Using PBEsol in VASP, we search for the pressure at which the change in volume per atom of Si2GeSnO8 (Cmmm) equals -2.045 %, give or take 0.200 %. Since calculations could be done at 5, 10, 15 and 20 GPa only, the question must be answered among these values.

The first run, at 15 GPa, gives -5.199 %. We are below the target, but one result is not enough to fix the direction. A run at 20 GPa gives -6.628 %. From a straight line through the two latest points, the target should lie at roughly 4.0 GPa. A run at 5 GPa, the nearest setting to this, yields -1.914 %. Since this is within the tolerance of the target value, the search is complete after three runs.

The following table summarises each run in turn, from first to last.

| pressure (GPa) | change in volume (%) |
|---|---|
| 15 | -5.199 |
| 20 | -6.628 |
| 5 | -1.914 |